Using PBE in VASP, we searched for the pressure at which the minimum direct gap of AlGaIn2S6 (R3) came to 1.009 eV, within 0.020 eV. We were able to run the calculations at 0, 1, 2 and 4 GPa and at no other settings.

A first run was made at 1 GPa. It gave 0.912 eV.

The value was below the target. Since one run could not show the direction, a second run was made at 0 GPa, which gave 0.813 eV.

The last two runs, joined by a straight line, pointed to about 2.0 GPa. Since the nearest available setting was 2 GPa, the run was made there. It gave 1.007 eV.

Since this lay within the tolerance, no further runs were needed, and three runs had been made in total.